One candidate at a time, MS2 calculations in GPAW give the band gap of 9 crystals that contain lithium, until one reaches 1.031 eV within 0.200 eV. The structures used here had first been relaxed with PBE. Each candidate's mean atomic mass is already available, as listed here.

```
candidate      structure  mean atomic mass (u)
LiAlSi2O6           C2/c                 18.61
Na2LiSbI6           P4/m                 93.61
SrLi2Nb2O7        I4/mmm                 33.28
NaLiTaNbS6            R3                 49.61
LiGa2Au          Heusler                 85.84
LiZnN       half-Heusler                 28.78
LiCu2SbI6           P4/m                101.72
KLiHI               P4mm                 43.49
NaLiBrCl             R3m                 36.32
```

Earlier results for crystals that contain lithium show that those with a higher mean atomic mass mostly have a smaller band gap. This guides the choice among the candidates.

For KLiHI, calculated first, the result is 4.370 eV. Too high. The next candidate should have a higher mean atomic mass, so we take LiGa2Au (85.84 u). Its result is 0.000 eV. To raise the result, we choose NaLiTaNbS6, whose mean atomic mass of 49.61 u is lower. The calculation gives 1.105 eV. This crystal is therefore the one sought, and the search ends after three runs.